### Searching crystals of two elements for a wanted band gap

I looked for a crystal among 12 crystals of two elements whose band gap is 3.713 eV, allowing 0.100 eV either way, using revPBE+D3(BJ) in CP2K on one candidate at a time.

I list the mean nearest-neighbour distance of each candidate here, as known from earlier calculations.

| candidate | mean nearest-neighbour distance (Å) |
|---|---|
| GeO2 (I-42d) | 1.77 |
| Na2O (Pn-3m) | 2.17 |
| CaS (rock salt) | 2.82 |
| CdS (zinc blende) | 2.53 |
| SiO2 (I4_1/amd) | 1.76 |
| CdO (wurtzite) | 2.21 |
| CdSe (wurtzite) | 2.64 |
| ZnF2 (rutile) | 2.04 |
| SrCa (P4/mmm) | 4.03 |
| HgSe (wurtzite) | 2.67 |
| In2Se3 (Imm2) | 2.58 |
| MgO2 (R-3m) | 1.70 |

Earlier results for crystals of two elements show that those with a larger mean nearest-neighbour distance mostly have a smaller band gap. I use this to guide the choice.

Starting with Na2O, I obtain a band gap of 0.792 eV. Too low, so I move to a smaller mean nearest-neighbour distance and pick SiO2 (1.76 Å). The result is 6.225 eV. The last two results define a straight line that reaches the target at a mean nearest-neighbour distance of about 1.95 Å. Of the candidates not yet calculated, ZnF2 (2.04 Å) is closest, and its result is 3.581 eV. The value falls short, so the next candidate is GeO2, with the smaller mean nearest-neighbour distance of 1.77 Å. I get 3.667 eV. I stopped here, since this crystal fits the target of 3.713 eV.